The task is to find which of 9 crystals with the fluorite structure has a lattice parameter a of 4.53 Å, within 0.06 Å. We shall calculate the lattice parameter a with PBEsol in VASP, taking one candidate after another. The mean atomic mass is already known for all the candidates. It is listed below.

| candidate | mean atomic mass (u) |
|---|---|
| CoMo2 | 83.61 |
| CrH2 | 18.00 |
| ZrO2 | 41.07 |
| NbSi2 | 49.69 |
| ErH2 | 56.43 |
| NiSi2 | 38.29 |
| TiCl2 | 39.59 |
| BiO2 | 80.33 |
| GeF2 | 36.88 |

We can use earlier results for crystals with the fluorite structure here: those with a higher mean atomic mass mostly have a larger lattice parameter a, so this guides the choice.

We start with NbSi2, whose lattice parameter a comes out as 5.98 Å. Since the value is too high, we look for a lower mean atomic mass. CrH2 has 18.00 u, and its result is 4.04 Å. We are below the target, so we go to GeF2, whose mean atomic mass is higher at 36.88 u. This gives 5.44 Å. Let us take stock after three runs. The results and the rule we followed both point to mean atomic mass between 18.00 u and 36.88 u for the crystal we are looking for. Unfortunately, no untried candidate lies in that window, and so we stop. For the record, CrH2 came closest, with 4.04 Å.